# Finding a target c-axis Drude plasma energy for MoSi2 (I4/mmm) by varying the pressure

At which pressure does the c-axis Drude plasma energy of MoSi2 (I4/mmm) reach 2.73 eV, within 0.01 eV? We answer this with calculations using r2SCAN in the unnamed code. Runs are available at 0, 3, 6, 9 and 12 GPa and at no other settings.

We start at 0 GPa and get 2.57 eV. The value from the first run, made at the end of the range, is too low. The remaining settings all lie on one side, so 3 GPa comes next. It yields 2.62 eV. From a linear estimate through the last two runs we get about 9.6 GPa, so we run at the nearest available setting, 9 GPa. It gives 2.73 eV. This lies within the tolerance, so we are done.